### Locating the share of Sr replaced by Ca at which SrO (rock salt) reaches a target Poisson's ratio

Target: a Poisson's ratio of 0.2384 for SrO (rock salt), within 0.0010. Variable: share of Sr replaced by Ca. Method: PBEsol in Quantum ESPRESSO 7.5. Runs are available only at 0, 25, 50, 75 and 100 %.

Run 1 at 75 % yields 0.2260.

Since the value is too low and a single run gives no direction, the next run is at 25 %. Result: 0.2354.

A straight line through the last two runs reaches the target at about 9 %. The nearest available setting, 0 %, gives 0.2383.

The result lies within tolerance. Total: three runs.